Band gap of AlAs (zinc blende) as a function of biaxial strain in the (001) plane

At what biaxial strain in the (001) plane is the band gap of AlAs (zinc blende) equal to 1.79 eV, within 0.02 eV? r2SCAN calculations in GPAW give the answer. The available settings are -3, -2, -1 and 0 %, and no others can be run.

First run: 0 %, result 1.82 eV.

Starting at the extreme setting left a value that is too high. Every remaining setting lies on one side. The next run uses -1 % and gives 1.74 eV.

Neither neighbour is within the tolerance: -1 % and 0 % bracket 1.79 eV but both miss. Closest: 0 %, at 1.82 eV. A straight line between the two gives roughly -0.4 %.